This entry documents a search for the strain along [001] under uniaxial stress at which GaAlN2 (P4/mmm) attains a minimum direct gap of 3.234 eV (tolerance 0.010 eV), using HSE06@PBE in GPAW 26.7.0. The geometries used here were obtained from an earlier relaxation with PBEsol. The search is restricted to the computed settings, namely -3, -2, -1 and 0 %.

At -2 %, the initial calculation yields 3.308 eV. The value is higher than required. A second run, at -3 %, is needed to see which way it changes, and it gives 3.239 eV. The search therefore ends, having required two runs in total.